The aim here is an in-plane stress of -3.03 GPa for HfGa2Ag (P4/mmm), accurate to 0.50 GPa, and the setting to vary is the biaxial strain in the (001) plane. All runs use PBE in VASP. It is worth stating the constraint explicitly: the only settings available for runs are -3, -1.5, +1.5 and +3 %.

We begin at +1.5 % and obtain 2.12 GPa. The value so far is too high. Since more stretching needs more tensile stress, the next setting should lie on the side this indicates, and so we take -3 %, which gives -5.94 GPa. Treating the last two runs as lying on a straight line, the target falls at about -1.4 %. At -1.5 %, the nearest available setting, we find -2.76 GPa. This is within the tolerance, and the search is complete after three runs.